Finding a match for a given elastic constant C33 in crystals that contain indium

Search among 9 crystals that contain indium for an elastic constant C33 of 329.70 GPa, tolerance 9.00 GPa. Method: PET-OMAD-S in UPET, one candidate per run.

Earlier runs already give the mean nearest-neighbour distance for all candidates. See the table.

| candidate | mean nearest-neighbour distance (Å) |
|---|---|
| In2CuSn2 (I4/mmm) | 2.99 |
| YSc2InN4 (I4/mmm) | 2.29 |
| GaInBAs3 (P3m1) | 2.30 |
| Ba2TaInO6 (P4/mmm) | 2.18 |
| In5AsP2N2 (I-4m2) | 2.36 |
| Al2Ga2InAs5 (I-4m2) | 2.48 |
| LuAl2InAs4 (P4/mmm) | 2.72 |
| InAuO2 (P6_3/mmc) | 2.07 |
| In6As5P (P3m1) | 2.61 |

The choice follows a trend seen in earlier results. For crystals that contain indium, those with a larger mean nearest-neighbour distance mostly have a lower elastic constant C33.

In2CuSn2 is calculated first and gives 54.45 GPa.

The result is below target. We move to a smaller mean nearest-neighbour distance and pick Ba2TaInO6 (2.18 Å). Result: 223.57 GPa.

Too low. Next is a crystal with a smaller mean nearest-neighbour distance: InAuO2, at 2.07 Å. It gives 325.81 GPa.

This is the crystal in question, and the search is done.